The aim is to identify the biaxial strain in the (100) plane for which AlGaO3 (Cm) exhibits a mean nearest-neighbour distance of 1.842 Å within 0.001 Å. The calculations employ SevenNet-l3i5 as implemented in SevenNet. In the present work, only the settings -2, -1, 0, +1 and +2 % were accessible to calculation.

A first calculation is made at -1 %, giving 1.837 Å.

The value obtained so far is too low. Since stretching a crystal usually moves its atoms apart, the next run used 0 %, which gave 1.842 Å.

The result agrees with the target of 1.842 Å within the tolerance, which concludes the search.